Among 12 crystals of space group Cm, I searched for one with a band gap within 0.20 eV of 1.32 eV, calculating the candidates one at a time with HSE06 in VASP 6.6.1. For the structures I relied on a prior relaxation with PBE. The mean atomic mass of each candidate is already known and is listed below.

| candidate | mean atomic mass (u) |
|---|---|
| Al2AsP | 40.0 |
| Al3Ga2Sb2As2P | 64.5 |
| ScGaO3 | 32.5 |
| NaLiTaNbO6 | 40.0 |
| ScAl2GaB2N6 | 22.9 |
| GeSnS2 | 63.9 |
| ScAl2GaIn2N6 | 40.2 |
| In2AsP | 83.9 |
| Na2Sb2TeS3 | 64.2 |
| Ga2AsP | 61.3 |
| ScAlO3 | 24.0 |
| Cd5Te3Se2 | 110.3 |

I relied on a trend seen in earlier results for crystals of space group Cm: where the mean atomic mass is higher, the band gap mostly falls. My first calculation was for ScAl2GaB2N6. The result is 4.12 eV. That is too high, so I turned next to a crystal with a higher mean atomic mass: Al3Ga2Sb2As2P, whose mean atomic mass is 64.5 u. It gives 1.09 eV. A straight line through the last two results puts the target at a mean atomic mass of about 61.3 u. Of the remaining candidates, Ga2AsP comes nearest, at 61.3 u. It gives 1.66 eV. Too high, so I looked for a higher mean atomic mass and took Na2Sb2TeS3 (64.2 u). The result is 1.43 eV. So this is the crystal that the search was meant to find, reached after four runs.